The task is to find, among 15 crystals of space group I-4m2, a crystal whose minimum direct gap is 0.40 eV to within 0.10 eV. Each candidate is calculated separately using GPAW with r2SCAN. For the structures I used geometries previously relaxed with PBEsol. The mean atomic mass of each candidate is already known and is listed below.

```json
[
  {"candidate": "SiGe5", "mean atomic mass (u)": 65.2},
  {"candidate": "ZrHfSe4", "mean atomic mass (u)": 97.6},
  {"candidate": "LaNbSi2O8", "mean atomic mass (u)": 34.7},
  {"candidate": "Zn3Te2S", "mean atomic mass (u)": 80.6},
  {"candidate": "LaAlS3", "mean atomic mass (u)": 52.4},
  {"candidate": "Al2InP3", "mean atomic mass (u)": 43.6},
  {"candidate": "AlGa2As2P", "mean atomic mass (u)": 57.9},
  {"candidate": "Cd3Te2S", "mean atomic mass (u)": 104.1},
  {"candidate": "GaIn2P3", "mean atomic mass (u)": 65.4},
  {"candidate": "Al3AsP2", "mean atomic mass (u)": 36.3},
  {"candidate": "Ga2InAs3", "mean atomic mass (u)": 79.8},
  {"candidate": "Al3Sb2P", "mean atomic mass (u)": 59.2},
  {"candidate": "Al2GaN3", "mean atomic mass (u)": 27.6},
  {"candidate": "AlGa2N3", "mean atomic mass (u)": 34.7},
  {"candidate": "AlGa2Sb3", "mean atomic mass (u)": 88.6}
]
```

Earlier results for crystals of space group I-4m2 indicate that the minimum direct gap tends to be smaller when the mean atomic mass is higher, so I chose candidates with this in mind. I started with LaNbSi2O8. Its minimum direct gap comes out as 2.82 eV. The value is above the target. I therefore chose AlGa2Sb3, with its higher mean atomic mass of 88.6 u, and got 0.84 eV. From a linear estimate over the last two runs, the mean atomic mass should be about 100.6 u. The closest remaining candidate is ZrHfSe4 at 97.6 u, which gives 0.38 eV. This crystal meets the target of 0.40 eV, and I stopped the search here.